## Matching a target mean nearest-neighbour distance among crystals of three elements

Here we search 10 crystals of three elements for a mean nearest-neighbour distance of 2.5854 Å, to within 0.0500 Å. Each candidate is calculated in turn with r2SCAN+D3(BJ), using the unnamed code. For every candidate, the mean atomic mass is known in advance, as the table shows.

```
candidate          mean atomic mass (u)
SiSn3O8 (Cmmm)                     42.7
PtTeS (P-3m1)                     118.2
B3PN2 (Amm2)                       15.2
H6C8O (P2_1)                        7.9
HfSn3S8 (P-3m1)                    65.9
Bi4TeSe5 (R3m)                    135.8
Ca2SF2 (P-3m1)                     30.0
Zn2Al2Se5 (P-3m1)                  64.4
Ba2SiO4 (I4/mmm)                   52.4
As2Te2S (R-3m)                     87.4
```

Earlier results for crystals of three elements show that those with a higher mean atomic mass mostly have a larger mean nearest-neighbour distance, which helps guide the choice.

1. Candidate one is Ca2SF2, and it gives 2.4264 Å.
2. The result is below the target. Moving to a higher mean atomic mass, we try SiSn3O8 (42.7 u), which gives 1.9001 Å.
3. The value for SiSn3O8 drifted away from the target despite its mean atomic mass. So mean atomic mass is not all that matters, and the search carries on. Since the value falls short, we turn to As2Te2S, with a higher mean atomic mass of 87.4 u. The result is 2.7510 Å.
4. Joining the last two results with a straight line suggests a mean atomic mass near 78.7 u. Among those left, HfSn3S8 is nearest with 65.9 u. It comes out at 2.5615 Å.

This is the crystal we were looking for, found after four runs.